**Searching crystals that contain germanium for a wanted formation energy**

Using SevenNet-0 in SevenNet, we calculate the formation energy of 13 crystals that contain germanium one by one until we find a formation energy of -2.25 eV/atom within 0.10 eV/atom. Before starting, it helps to collect what earlier calculations tell us about the mean nearest-neighbour distance of each candidate:

```
candidate   structure  mean nearest-neighbour distance (Å)
ZrHfGe2O8       I-4m2                               1.8283
BeGeN2          I-42d                               1.8017
TiGeO4         I4_1/a                               1.8305
Zr2SiGeO8          Pm                               1.9203
Ge2N2O         Cmc2_1                               1.8037
ScGeSbSe4       I-4m2                               2.7647
Si3Ge3Sn2          Pm                               2.4846
Si4Ge              Cm                               2.3737
Si2GeSnO8          C2                               1.6726
Si3Ge4Pb         Amm2                               2.4767
GeSn3O8          Cmmm                               1.9946
WSiGe          P4/mmm                               2.6701
Si4Ge6SnPb         Cm                               2.4832
```

Previous results for crystals that contain germanium indicate that the formation energy is mostly higher when the mean nearest-neighbour distance is larger. That helps us choose among the candidates.

The first candidate is Si3Ge3Sn2, and its formation energy comes out as 0.07 eV/atom. The value exceeds the target, so Si2GeSnO8, with a smaller mean nearest-neighbour distance of 1.6726 Å, comes next and gives -2.16 eV/atom. This crystal matches the target of -2.25 eV/atom, and the search ends after two runs.